At which biaxial strain in the (0001) plane does the mean nearest-neighbour distance of AlInSbP (R3m) come to 2.5756 Å, within 0.0020 Å? Runs with SevenNet-0 in SevenNet 0.13.0 were made to find out. Only the settings 0, +1.5, +3 and +4.5 % were available for the runs.

At +4.5 %, the first run gave 2.6022 Å.

The result up to this point was too high, and stretching a crystal usually moves its atoms apart. The search therefore went on with +1.5 %, which gave 2.5757 Å. This was within the tolerance, and the search ended after two runs.